### Setting the volume per atom of Ni4CuAgSn2 (P4/mmm) by biaxial strain in the (100) plane

Sought here is the biaxial strain in the (100) plane at which Ni4CuAgSn2 (P4/mmm) attains a volume per atom of 14.02 Å³, within 0.02 Å³, as calculated with PBE in VASP 6.6.1. Calculations can only be run at -3, -2, -1 and 0 %.

Starting at 0 %, the calculation yields 14.16 Å³. It is known that stretching a crystal usually gives it more volume. As the current value is too high, the next setting is −2 %, and it gives 13.86 Å³. Drawing a straight line through the last two results puts the target near −0.9 %, so the next run is at −1 %. It gives 14.01 Å³. Since the result falls within the tolerance of the target, the search ends.